Objective: identify which of 9 crystals that contain lead has an effective electron mass of 0.17 mₑ, within 0.01 mₑ. The effective electron mass is calculated with LDA in FLEUR MaX-R8.1, one candidate at a time. Before these calculations, all structures had been relaxed with r2SCAN.

For each candidate, band gap is already available from earlier calculations:

| candidate | band gap (eV) |
|---|---|
| CsPbBr3 (cubic perovskite) | 1.52 |
| PbZrO3 (cubic perovskite) | 2.26 |
| CsPbI3 (cubic perovskite) | 1.31 |
| Pb2SbBr (P3m1) | 0.38 |
| KPbCl3 (cubic perovskite) | 1.87 |
| PbCl2 (Pnma) | 3.63 |
| PbSb2O6 (P-31m) | 2.03 |
| CsPbIBr2 (P4/mmm) | 1.34 |
| Pb3TeSeS (P3m1) | 0.43 |

Within crystals that contain lead, earlier results link a larger band gap to a larger effective electron mass in most cases. The selection relies on this. Candidate 1: PbSb2O6. Result: 0.40 mₑ. Since the value exceeds the target, CsPbI3 is chosen next for its smaller band gap of 1.31 eV. Result: 0.16 mₑ. This crystal is the one sought. The search is complete.